## Finding the share of La replaced by Ca at which La2Sn (P6_3/mmc) reaches a target volume per atom

This search targets a volume per atom of 29.885 Å³ (within 0.080 Å³) for La2Sn (P6_3/mmc) by varying the share of La replaced by Ca. All runs use PET-MAD-S 1.6 in UPET. For this question I was limited to 0, 25, 50, 75 and 100 %.

A first calculation at 75 % results in 30.565 Å³.

The value lies above the target. With only one point I cannot tell the direction, so I try 100 % next and obtain 29.877 Å³.

This is close enough to 29.885 Å³ to meet the tolerance, and I stopped there.